The density of TaNbC2 (C2/m) should reach 8.51 g/cm³, within 0.20 g/cm³. The share of Ta replaced by V needed for this is found by PBEsol calculations in VASP. Calculations are available only at 0, 33.3, 66.7 and 100 %.

Starting at 100 %, the result is 7.02 g/cm³. With the value of the first run too low at the extreme setting, the search can proceed in one direction only. It continues with 33.3 %, giving 9.90 g/cm³.

The last two runs, joined by a straight line, point to about 65 %. The nearest setting, 66.7 %, gives 8.50 g/cm³. This is within tolerance of the target, 8.51 g/cm³, and the search ends after three runs.